This section finds the thickness of a film with (001) faces at which the mean nearest-neighbour distance of Ta2O5 (C2/c) comes to 1.83 Å, within 0.01 Å, using calculations with PET-OMAD-S in UPET 0.3.1. Calculations are available only at 5.4, 8, 10.7 and 13.4 Å.

The search begins at 10.7 Å, which gives 1.87 Å. The result lies above the target. Since one run cannot show the direction, a second one is made at 5.4 Å. It yields 1.83 Å. The result is within the tolerance, and with that the search is complete after two runs.